Locating the biaxial strain in the (001) plane at which Pt2SiGe (Pmc2_1) attains a required strain normal to the plane

We sought the biaxial strain in the (001) plane at which the strain normal to the plane of Pt2SiGe (Pmc2_1) reaches -1.2 %, within 0.2 %, using PBEsol calculations in VASP 6.6.1. Runs are available at -2, -1, +1 and +2 % and at no other settings.

The initial setting of +2 % results in -2.1 %. The current value is too low. As a crystal that is stretched in a plane usually gets thinner across it, the appropriate next setting is -1 %, and this yields 1.1 %. From the last two runs, a linear estimate puts the target at approximately +1.2 %. At +1 %, the closest available setting, the value is -1.1 %. As this falls within the tolerance, the search stops, having taken three runs in total.